### Search over share of Si replaced by Ti for a chosen formation energy of SiO2 (P6_3/mmc)

The question is which share of Si replaced by Ti brings the formation energy of SiO2 (P6_3/mmc) to -3.13 eV/atom, within 0.01 eV/atom. Each run uses HSE06 in VASP 6.6.1. Only the settings 0, 25, 50, 75 and 100 % are available for runs.

Run one: 50 %, with -3.09 eV/atom. Too high so far. With a single run the direction is unknown, so 100 % is tried next: -3.20 eV/atom. A straight line through the last two runs reaches the target at about 68 %. The nearest available setting, 75 %, gives -3.13 eV/atom. This is within tolerance of the target, -3.13 eV/atom, and the search ends after three runs.